Setting the strain along [001] under uniaxial stress for a target transverse strain in K2SiF6 (Fm-3m)

Which strain along [001] under uniaxial stress brings the transverse strain of K2SiF6 (Fm-3m) to -0.29 %, give or take 0.05 %? Runs with PBE+D3 in GPAW settle it. The available runs cover -1.6, -0.8, +0.8 and +1.6 % and nothing in between.

A first run at -0.8 % returns 0.27 %. The value so far is too high. Since a crystal that is stretched in one direction usually shrinks across it, the next setting to try is +0.8 %, which gives -0.27 %. This lies close enough to the target to end the search.